Sought: the strain along [001] under uniaxial stress at which BeBrCl (Pbam) has a maximum zone-centre phonon frequency without LO shift of 657.0 cm⁻¹, within 0.6 cm⁻¹. Calculated with PBE+D3(BJ) in VASP 6.6.1. The available settings are limited to -3, -2, -1 and 0 %.

The first run, at -3 %, gives 665.9 cm⁻¹. Run one, at the limit of the range, gave too high a value, which leaves the settings on one side. Of these, -1 % is next and yields 657.2 cm⁻¹. The result is within the tolerance, and the search stops.